The task: find among 10 oxygen vacancies one whose defect formation energy is 2.539 eV, within 0.100 eV. I worked through the candidates one at a time with rVV10 in the unnamed plane-wave code.

Here is the outward shift of the neighbours of each candidate, as found in earlier calculations.

```
candidate,crystal structure,defect,mean outward shift of neighbours (Å)
CrO3,Ama2,"O vacancy (site 3 of 3), cell of 31 atoms",-0.5
SnPbO2,Pmm2,"O vacancy (next to 1 Pb and 3 Sn), cell of 23 atoms",-0.1
Bi2SeO5,Aem2,"O vacancy (site 5 of 6), cell of 31 atoms",-0.2
PbO,Pbcm,"O vacancy, cell of 31 atoms",-0.1
HgO,Pnma,"O vacancy, cell of 31 atoms",-0.3
WMoO6,Pm,"O vacancy (site 1 of 6), cell of 31 atoms",0.4
Cu2SO4,Fddd,"O vacancy, cell of 27 atoms",-0.3
Sn2O3,C2/m,"O vacancy (site 1 of 3), cell of 29 atoms",0.1
GeSnO2,P4/nmm,"O vacancy (next to 4 Ge), cell of 31 atoms",0.0
MoO3,P2_1/m,"O vacancy (site 2 of 3), cell of 31 atoms",0.0
```

Among oxygen vacancies, earlier results suggest that a larger outward shift of the neighbours mostly goes with a higher defect formation energy. That gave me a way to choose.

The first candidate is the O vacancy in GeSnO2, and its defect formation energy comes out as 4.102 eV. Since the value is too high, I chose the O vacancy in HgO, with an outward shift of the neighbours of −0.3 Å, which is smaller. The result is 0.502 eV. Since the value is too low, I chose the O vacancy in SnPbO2, with an outward shift of the neighbours of −0.1 Å, which is larger. The result is 3.907 eV. Drawing a straight line through the last two results, I expect the target near an outward shift of the neighbours of −0.2 Å. The closest candidate left is the O vacancy in Bi2SeO5, at −0.2 Å, which gives 2.498 eV. That meets the target of 2.539 eV, so this crystal is the one.